So, for HfCo6Si2Ge4 (P-6m2), we're looking for the biaxial strain in the (11-20) plane where the mean nearest-neighbour distance comes out at 2.422 Å, within 0.004 Å. Each run is a MACE-MPA-0 calculation in MACE 0.3.16. The runs available to us cover -2, -1, 0, +1 and +2 %, and nothing in between.

The first run, at 0 %, gives 2.404 Å. We are too low at this point. The physics helps here: stretching a crystal usually moves its atoms apart. So we move to +2 %, and that gives 2.439 Å. If the change were linear, the target would be at about +1.0 %. Nearest to that is +1 %, and the run there gives 2.421 Å. Close enough to 2.422 Å, and the search ends after three runs.